Selecting a crystal from crystals that contain lead by its density

Which of 9 crystals that contain lead has a density of 4.816 g/cm³, within 0.100 g/cm³? To answer this, the density was calculated one candidate at a time using PBEsol in the unnamed code. Since the mean atomic mass is already available for every candidate, it is given in the following table.

<table>
<tr><th>candidate</th><th>structure</th><th>mean atomic mass (u)</th></tr>
<tr><td>BaPb5</td><td>P6/mmm</td><td>195.6</td></tr>
<tr><td>PbBr2</td><td>Pnma</td><td>122.3</td></tr>
<tr><td>Si5Ge6Pb</td><td>P3m1</td><td>65.3</td></tr>
<tr><td>Li2PbF6</td><td>P321</td><td>37.2</td></tr>
<tr><td>Sn3Pb</td><td>I-42d</td><td>140.8</td></tr>
<tr><td>Ti2SnPbO6</td><td>I4mm</td><td>51.8</td></tr>
<tr><td>PbF2</td><td>Pnma</td><td>81.7</td></tr>
<tr><td>Pb2SO5</td><td>C2/m</td><td>65.8</td></tr>
<tr><td>PbSe</td><td>rock salt</td><td>143.1</td></tr>
</table>

Previous results for crystals that contain lead reveal a tendency for a higher mean atomic mass to accompany a higher density, and the candidates were chosen with this in mind.

Starting with PbBr2, the density comes out as 6.818 g/cm³.

As this is too high, a crystal with a lower mean atomic mass was needed, so Si5Ge6Pb (mean atomic mass of 65.3 u) came next and gave 4.784 g/cm³.

This value is sufficiently close to the target, so this crystal is the one the search was aiming for.